Among 10 lead-doped crystals, one is sought whose substitution energy equals 7.88 eV to within 0.30 eV. Candidates are calculated in turn with PET-OMat-S+D3(BJ), using UPET 0.3.1.

Earlier calculations provide the distance to the site's neighbours for every candidate. These values are given in the following table.

| candidate | crystal structure | defect | mean distance to neighbours (Å) |
|---|---|---|---|
| Ga3InSe4 | P3m1 | Pb-doped, cell of 32 atoms | 2.747 |
| NaSrIn3P4 | P-43m | Pb-doped, cell of 36 atoms | 2.663 |
| GaInCu2S4 | I-4 | Pb-doped, cell of 32 atoms | 2.761 |
| BiSe | P-3m1 | Pb-doped, cell of 36 atoms | 3.037 |
| AlInP2 | Cm | Pb-doped, cell of 32 atoms | 2.615 |
| Sb2Te3 | R-3m | Pb-doped, −1% biaxial strain in the (0001) plane, cell of 35 atoms | 3.164 |
| Sr2NbAlO6 | Fm-3m | Pb-doped, cell of 40 atoms | 2.124 |
| Ba3HfTi2O9 | Pmm2 | Pb-doped, cell of 30 atoms | 2.917 |
| BiSbS2I2 | Pmc2_1 | Pb-doped, cell of 24 atoms | 2.845 |
| YAl2N3 | P-3m1 | Pb-doped, cell of 24 atoms | 2.263 |

Among lead-doped crystals, a larger distance to the site's neighbours has generally gone together with a lower substitution energy in earlier results, and the search makes use of this. The first calculation concerns Pb-doped Sb2Te3, and the result is −0.45 eV. Since the value is too low, Pb-doped YAl2N3 is calculated next, its distance to the site's neighbours (2.263 Å) being smaller. The result is 6.00 eV. Being too low, this result points to a crystal with a smaller distance to the site's neighbours. The choice falls on Pb-doped Sr2NbAlO6 (2.124 Å), which yields 7.95 eV. Its value lies within the tolerance, and this crystal is accordingly the one that was sought. The search required three runs.